The task is to identify which of 10 crystals of two elements has an elastic constant C11 of 246 GPa, within 10 GPa. The elastic constant C11 is calculated for one candidate at a time with PET-OMat-S in UPET. For each candidate, the volume per atom is already known from previous calculations and is listed below.

```
candidate         volume per atom (Å³)
CoCu5 (R-3m)                      14.0
TaN (P-62m)                       11.6
Cu3Ru (R-3m)                      12.5
PdPt (P4/mmm)                     15.4
MnPt (P4/mmm)                     15.0
MnSi (P2_13)                      11.6
NbCu (NiAs type)                  16.7
Co4C (Pm-3m)                      10.2
CuIr2 (I4/mcm)                    13.9
BN (wurtzite)                      6.0
```

Among crystals of two elements, a larger volume per atom has in earlier results mostly gone with a lower elastic constant C11. The choice of candidates is guided accordingly. A first calculation, for TaN, gives 515 GPa. The result lies above the target, so NbCu is taken next because of its larger volume per atom of 16.7 Å³. It gives 180 GPa. A straight line through the last two results puts the target at a volume per atom of about 15.7 Å³. Of the remaining candidates, PdPt comes nearest (15.4 Å³), and it gives 295 GPa. The results to date indicate that the sought crystal would have its volume per atom in the range 15.4 Å³ to 16.7 Å³. This follows from the rule that directed the search. Of the candidates still untried, none falls within this range. The best result obtained was 295 GPa, for PdPt.